# Search over biaxial strain in the (110) plane for a prescribed volume per atom of HgTe (zinc blende)

This section describes a search for the biaxial strain in the (110) plane that brings the volume per atom of HgTe (zinc blende) to 34.5 Å³, within 0.1 Å³. All runs use r2SCAN in VASP 6.6.1. The set of admissible settings is restricted to -3, -2, -1 and 0 %.

A first calculation is carried out at 0 %. It gives 35.6 Å³. The present value is too high. As stretching a crystal usually gives it more volume, the appropriate next setting is -1 %. The calculation at this setting gives 35.2 Å³. A straight line through the last two runs reaches the target at about -2.8 %. The nearest available setting is -3 %, which gives 34.5 Å³. As this lies within the tolerance, the search terminates here.

The runs described above are listed below in the order in which they were performed.

```
strain (%)  volume per atom (Å³)
0                           35.6
-1                          35.2
-3                          34.5
```